The aim is to find, among 11 crystals of space group Cm, a crystal whose mean nearest-neighbour distance comes to 2.084 Å within 0.030 Å. The mean nearest-neighbour distance of one candidate at a time is calculated with PET-OMat-S in UPET.

Each candidate's mean atomic mass was already known, and these values are collected below.

```
candidate     mean atomic mass (u)
Si9SnC2                      32.96
YSc2Al3N6                    28.65
NbW3Si7Ge                    76.14
Ge2BiSb3Te8                 124.31
Ga5SbAs4                     77.01
Al2B4Sb2As3P                 49.71
Co7PtSiGe7                   71.51
Ga3InAsP3                    61.48
Si4GeC3                      27.63
Al2Ga3As4P                   59.38
Pb2TeS                      143.51
```

For crystals of space group Cm, earlier results show that the mean atomic mass and the mean nearest-neighbour distance mostly rise together, with a higher mean atomic mass usually meaning a larger mean nearest-neighbour distance. This pattern guided which candidates were tried. The search begins with Al2Ga3As4P, and the calculation gives 2.445 Å. That result is too high, so the next candidate is a crystal with a lower mean atomic mass: Si4GeC3, whose mean atomic mass is 27.63 u. It gives 1.965 Å. From a straight line through the previous two points, the target should correspond to a mean atomic mass of about 35.50 u. The candidate nearest to this is Si9SnC2, with 32.96 u, which gives 2.098 Å. That result matches the target of 2.084 Å, so this crystal is the one that was sought.